This search looks for a density of states near the Fermi level of 0.483 states/eV per atom, within 0.020 states/eV per atom, among 10 crystals of space group P3m1 that contain bismuth. Each candidate is calculated in turn with PBEsol in VASP.

Known values of the volume per atom, from earlier calculations, are listed for each candidate in the table.

| candidate | volume per atom (Å³) |
|---|---|
| CoCuAgBi | 17.5 |
| InCoNi2Bi | 17.1 |
| PdPtBiSb | 21.4 |
| Ga3BiP2 | 23.6 |
| CoCuSnBi | 18.3 |
| In5Ni2Ag2Bi | 20.6 |
| MnCrBiP | 16.6 |
| Mn3Cu3BiSb2 | 18.4 |
| AuBiSe2 | 28.6 |
| Cd2BiBr | 35.1 |

Among crystals of space group P3m1 that contain bismuth, those with a larger volume per atom mostly have a lower density of states near the Fermi level, according to earlier results. The search uses this trend.

1. We start with MnCrBiP, which gives 0.744 states/eV per atom.
2. Since the value is above the target, we try In5Ni2Ag2Bi, with a larger volume per atom of 20.6 Å³. This gives 0.470 states/eV per atom.

It matches 0.483 states/eV per atom within the tolerance. The search ends after two runs.